# Looking through crystals of space group R-3m for a set basal-plane thermal expansion coefficient at 300 K

Among 11 crystals of space group R-3m, we look for a basal-plane thermal expansion coefficient at 300 K of 11.43 ×10⁻⁶/K, within 1.00 ×10⁻⁶/K. Calculations with PET-OMAD-S in UPET 0.3.1 handle one candidate at a time. For each candidate, the bulk modulus comes from earlier calculations. They are listed below.

| candidate | bulk modulus (GPa) |
|---|---|
| CaHgO2 | 74.20 |
| K4BeP2 | 17.94 |
| K4CdP2 | 16.40 |
| YTlTe2 | 35.31 |
| LiBiSe2 | 38.27 |
| NaYO2 | 84.92 |
| SrHgO2 | 60.33 |
| NaHF2 | 31.21 |
| Cu | 151.94 |
| Mg2PI | 46.48 |
| YSc2InN4 | 177.12 |

The choice of candidates draws on a trend seen in crystals of space group R-3m. There, a higher bulk modulus mostly goes with a smaller basal-plane thermal expansion coefficient at 300 K.

The first candidate is LiBiSe2. Its basal-plane thermal expansion coefficient at 300 K comes out at 20.37 ×10⁻⁶/K. That is too high, so the next candidate should have a higher bulk modulus. The choice is CaHgO2, whose bulk modulus is 74.20 GPa. It gives 11.46 ×10⁻⁶/K. This crystal matches 11.43 ×10⁻⁶/K closely enough. The search is over.